### Tuning the bulk modulus of LiLuRhSb (F-43m) through the share of Li replaced by Na

Using the unnamed code with r2SCAN, we search for the share of Li replaced by Na at which the bulk modulus of LiLuRhSb (F-43m) comes to 105.56 GPa within 0.70 GPa. The choice is restricted to the settings 0, 33.3, 66.7 and 100 %, since runs are possible at these values only.

The first run, at 0 %, gives 110.39 GPa. Next came 66.7 %, which gave 100.40 GPa. It was chosen because the first run, made at the outermost setting, had produced a value that was too high, leaving only the settings on one side. A linear estimate from the last two results puts the target near 32 %. We therefore run at 33.3 %, the closest available setting, and obtain 105.14 GPa. The result falls within the tolerance, which completes the search in three runs.